## Searching crystals that contain oxygen for a wanted volume per atom

Problem: which of 12 crystals that contain oxygen has a volume per atom of 14.1 Å³, to within 0.4 Å³? We calculate the volume per atom with PBEsol in VASP 6.6.1, one candidate at a time.

The mean atomic mass is already known for every candidate and is listed below.

\begin{tabular}{lrr}
\hline
candidate & structure & mean atomic mass (u) \\
\hline
Rb2PbO2 & P2\_12\_12\_1 & 82.03 \\
Zr2TiNbO8 & C222 & 37.60 \\
LiTaO3 & Fd-3m & 47.18 \\
Mg3Hf4SnO12 & Im-3 & 54.88 \\
Ge3SnO8 & Pmmm & 38.72 \\
Zr2TiSiO8 & I-4m2 & 32.20 \\
WMoO5 & Cmmm & 51.40 \\
Gd2O3 & P6/mmm & 72.50 \\
V2O5 & C2/m & 25.98 \\
VIr2RuO8 & Cmm2 & 55.37 \\
Sr3ZrHf2O9 & Cmmm & 57.00 \\
Zn5CdO6 & Cm & 44.61 \\
\hline
\end{tabular}

Among crystals that contain oxygen, a higher mean atomic mass has so far mostly gone with a larger volume per atom. This guides the choice of the next candidate.

Starting with V2O5, we find a volume per atom of 12.5 Å³. As the value falls short of the target, the next candidate is chosen with a higher mean atomic mass. This is Zr2TiSiO8 (32.20 u), which yields 11.6 Å³. Against the expected trend, Zr2TiSiO8 takes us further from the target. The mean atomic mass alone does not decide the outcome, and we go on. As the value falls short of the target, the next candidate is chosen with a higher mean atomic mass. This is Ge3SnO8 (38.72 u), which yields 10.1 Å³. Here the trend breaks down: Ge3SnO8 ends up further from the target. We keep in mind that the mean atomic mass is only a rough guide and continue. With the value too low, the next choice is Mg3Hf4SnO12, which has a higher mean atomic mass of 54.88 u and gives 11.8 Å³. The linear estimate through the last two points is a mean atomic mass of about 76.74 u. We calculate Gd2O3, whose mean atomic mass of 72.50 u is closest, and get 19.1 Å³. Fitting a straight line to the last two results points to a mean atomic mass of about 60.43 u. The nearest candidate left is Sr3ZrHf2O9 with 57.00 u, and we find 13.9 Å³. The search ends here, since this is the crystal we wanted.